# The minimum direct gap of sheets that contain selenium and a search for a chosen value

I tried to identify which of 14 sheets that contain selenium has a minimum direct gap matching 0.53 eV within 0.06 eV. For this I ran r2SCAN+D3(BJ) calculations in VASP, one candidate at a time.

From earlier calculations, I already knew the mean nearest-neighbour distance of each candidate. These values are listed here:

| candidate | form | mean nearest-neighbour distance (Å) |
|---|---|---|
| ZrHf2Se5S | single layer | 2.62 |
| W2MoSe2S4 | single layer | 2.43 |
| Bi2Se3 | 3 layers | 2.90 |
| Ga2InSe3 | single layer | 2.50 |
| TiPt2Se4S2 | single layer | 2.44 |
| HfSnSe2S2 | single layer | 2.60 |
| Hf3Te2Se3S | single layer | 2.67 |
| Ga2In2Se3S | 2 layers | 2.51 |
| HfSeS | turned 180°, Se over S | 2.58 |
| BiSb3Te3Se3 | 2 layers | 2.89 |
| CdSnTeSe | single layer | 2.76 |
| ZrHfSe3S | 2 layers | 2.61 |
| WMo3Se4S4 | 2 layers | 2.44 |
| SnSeS | turned 180°, Se over Se | 2.63 |

My choice was guided by a trend in earlier results for sheets that contain selenium: those with a larger mean nearest-neighbour distance mostly have a smaller minimum direct gap.

The first candidate I calculated was HfSnSe2S2, and its minimum direct gap came out as 1.29 eV. The value was too high. I therefore picked CdSnTeSe, with a larger mean nearest-neighbour distance of 2.76 Å, and got 0.38 eV. Since the result was below the target, I moved to a smaller mean nearest-neighbour distance and tried Hf3Te2Se3S (2.67 Å), which gave 0.48 eV. This crystal matches the target of 0.53 eV within the tolerance, which ended my search.